Matching a wanted formation energy within a set of crystals of three elements

Calculations with r2SCAN in VASP 6.6.1 were made one candidate at a time to find which of 9 crystals of three elements had a formation energy of −1.364 eV/atom, with a tolerance of 0.100 eV/atom. The mean nearest-neighbour distance of each candidate was known from earlier calculations and is listed in the following table.

```json
[
  {"candidate": "InAgS2", "structure": "I-42d", "mean nearest-neighbour distance (Å)": 2.5000},
  {"candidate": "TaSbO5", "structure": "Cmcm", "mean nearest-neighbour distance (Å)": 1.8897},
  {"candidate": "Ta3VO10", "structure": "Pm", "mean nearest-neighbour distance (Å)": 1.8476},
  {"candidate": "RuMoGe2", "structure": "P2_1", "mean nearest-neighbour distance (Å)": 2.4699},
  {"candidate": "HfCoSb", "structure": "half-Heusler", "mean nearest-neighbour distance (Å)": 2.6998},
  {"candidate": "MgCd7O8", "structure": "Cm", "mean nearest-neighbour distance (Å)": 2.1265},
  {"candidate": "Ni2SiGe3", "structure": "Pn-3m", "mean nearest-neighbour distance (Å)": 2.4284},
  {"candidate": "Hf3N2O3", "structure": "Cmc2_1", "mean nearest-neighbour distance (Å)": 2.0520},
  {"candidate": "Al3InO6", "structure": "Pm", "mean nearest-neighbour distance (Å)": 1.8298}
]
```

In choosing among the candidates, use was made of earlier results for crystals of three elements: those with a larger mean nearest-neighbour distance had mostly shown a higher formation energy. A first calculation, for RuMoGe2, gave a formation energy of −0.149 eV/atom. As the value was above the target, Hf3N2O3 was calculated next, having a smaller mean nearest-neighbour distance, 2.0520 Å. It gave −3.020 eV/atom. This was too low, so a crystal with a larger mean nearest-neighbour distance was taken next: Ni2SiGe3, whose mean nearest-neighbour distance was 2.4284 Å. It gave −0.153 eV/atom. Too high a value led to MgCd7O8, whose mean nearest-neighbour distance of 2.1265 Å was smaller. The calculation gave −1.392 eV/atom. This crystal was therefore the one sought, and the search ended after four runs.